# Tuning the electron affinity of Sn (diamond) by thickness of a hydrogen-capped film with (110) faces

For Sn (diamond), the thickness of a hydrogen-capped film with (110) faces is sought at which the electron affinity equals 4.014 eV to within 0.030 eV. The runs use LDA in the unnamed plane-wave code. Calculations can be done at 4.7, 7.1, 9.5 and 11.8 Å and at no other setting.

The first run, at 9.5 Å, gives 4.097 eV.

The result exceeds the target, and a single run gives no direction. A second run at 7.1 Å yields 3.995 eV. This is within the tolerance, and the search ends.